# Search for the pressure at which ZrO2 (P4_2/nmc) reaches a target density

The target is a density of 6.09 g/cm³ for ZrO2 (P4_2/nmc), with an accepted deviation of 0.04 g/cm³. The required pressure is found from a series of PBE calculations in the unnamed plane-wave code. Calculations can be performed only at -2, -1, 0, 0.9, 2.1, 4.5, 9 and 30 GPa.

The search is started at 9 GPa, where 6.21 g/cm³ is found. The value obtained so far is too high. Since pressure raises the density, the next run is made with 4.5 GPa, which gives 6.07 g/cm³. This is within the tolerance around the target of 6.09 g/cm³, and the search is ended after two runs. For a result of exactly 6.09 g/cm³, interpolation between the runs gives a setting of approximately 5.143 GPa.